The aim is to find, among 12 crystals of two elements, one with a maximum zone-centre phonon frequency without LO shift of 396 cm⁻¹, within 20 cm⁻¹. We calculate the maximum zone-centre phonon frequency without LO shift for one candidate at a time with WC in SIESTA.

The table below lists the volume per atom of each candidate, as found in earlier calculations.

| candidate | volume per atom (Å³) |
|---|---|
| Ca2Si (Pnma) | 26.8 |
| LiIn (Fd-3m) | 19.9 |
| SiC (P3m1) | 10.5 |
| GaSb (wurtzite) | 29.0 |
| TiAg (CsCl type) | 17.0 |
| InS (Pnnm) | 23.0 |
| HfO2 (P4_2/nmc) | 10.9 |
| MgS (P6_3mc) | 23.1 |
| SrSi2 (P4_332) | 23.1 |
| ZnO (wurtzite) | 11.9 |
| HfAu2 (I4/mmm) | 18.0 |
| BAs (zinc blende) | 13.9 |

Among crystals of two elements, a larger volume per atom has mostly gone with a lower maximum zone-centre phonon frequency without LO shift in earlier results, and the search uses that as a guide.

The first candidate is BAs, with a maximum zone-centre phonon frequency without LO shift of 687 cm⁻¹. The result is above the target, so the next candidate should have a larger volume per atom. MgS, with 23.1 Å³, comes out at 396 cm⁻¹. That fits, so the search stops with this crystal.